**On the strain along [0001] under uniaxial stress required for a chosen volume per atom in ZrHfN2 (P-6m2)**

Using VASP at the PBEsol level, we search for the strain along [0001] under uniaxial stress at which ZrHfN2 (P-6m2) attains a volume per atom of 11.50 Å³, to within 0.01 Å³. The settings considered here are limited to -3, -2, -1 and 0 %.

At −3 %, the first run returns 11.36 Å³. The result to date is too low. It is established that stretching a crystal usually gives it more volume, so the search continues with −2 %, for which a value of 11.43 Å³ is obtained. A linear estimate from the two latest runs gives approximately −1.0 %. Running at the nearest available setting, −1 %, yields 11.50 Å³. This value meets the target within the tolerance, and no further calculations are required.